The task is to find the biaxial strain in the (0001) plane at which the density of Si3Sn5 (P3m1) reaches 4.914 g/cm³, within 0.009 g/cm³. We answer this with GFN1-xTB calculations in tblite 0.8.0. Only the settings -1.5, -0.75, 0, +0.75 and +1.5 % can be used for runs.

The first run, at +0.75 %, gives 4.781 g/cm³. The current value is too low. Since stretching a crystal usually lowers its density, the next setting has to lie on the side that corrects this, which is -0.75 %. It gives 4.872 g/cm³. A linear estimate based on the last two runs points to about -1.44 %. At -1.5 %, the closest setting available, we obtain 4.920 g/cm³. This meets the target within the tolerance, and the search is complete after three runs.